How the uniaxial strain along z sets the pressure of SrTiO3 (cubic perovskite)

The aim here is to find the uniaxial strain along z at which SrTiO3 (cubic perovskite) has a pressure of -5.3 GPa, to within 0.2 GPa, using LDA in the unnamed code. Runs are only possible at the following settings: +0.6, +1.2, +1.8, +2.4 and +3 %.

The search begins at +0.6 %, with a result of -1.2 GPa. It is well established that stretching a crystal lowers the pressure in it. With the current value too high, the sensible next choice is +1.8 %, and it yields -3.4 GPa. A linear estimate from the last two results puts the target near +2.84 %. We therefore run at +3 %, the closest available setting, and obtain -5.3 GPa. The result falls within the tolerance, which completes the search in three runs.